We want to find the pressure at which MgAg (CsCl type) has a Fermi velocity of 13.673 ×10⁵ m/s, give or take 0.010 ×10⁵ m/s. To do so, we run calculations with vdW-DF-C09 in SIESTA. Only the following settings can be computed: 0, 2, 4, 6 and 8 GPa.

Starting at 2 GPa, the calculation returns 13.472 ×10⁵ m/s. Since the result lies below the target and one run says nothing about the trend, a second run follows at 6 GPa. The result is 13.607 ×10⁵ m/s. Following a straight line through the latest two runs leads to roughly 8.0 GPa. At 8 GPa, the closest setting, the value is 13.671 ×10⁵ m/s. This result is within the tolerance, which brings the search to an end.

Here are the same runs again, set out in a table in the sequence in which they were done.

```
pressure (GPa)  mean Fermi velocity (×10⁵ m/s)
2                                       13.472
6                                       13.607
8                                       13.671
```